The question is simple to state: what strain along [110] under uniaxial stress gives SiO2 (rutile) a maximum zone-centre phonon frequency without LO shift of 885 cm⁻¹, to within 2 cm⁻¹? Calculations with PBE in VASP provide the answer. The settings at which I am able to carry out runs are -1.2, 0, +1.2 and +2.4 %.

I begin at 0 %, which gives 905 cm⁻¹. The value is too high. With only one run I cannot tell in which direction to move, so I try +1.2 % next and obtain 894 cm⁻¹. The linear estimate from the last two runs puts the target at about +2.2 %. The nearest setting I can use is +2.4 %, and there I get 885 cm⁻¹. With this I have reached 885 cm⁻¹ within the tolerance, after three runs in all.

The following table gives all of these runs in the order in which I made them.

```
strain (%)  max. phonon at Γ, no LO shift (cm⁻¹)
0                                            905
1.2                                          894
2.4                                          885
```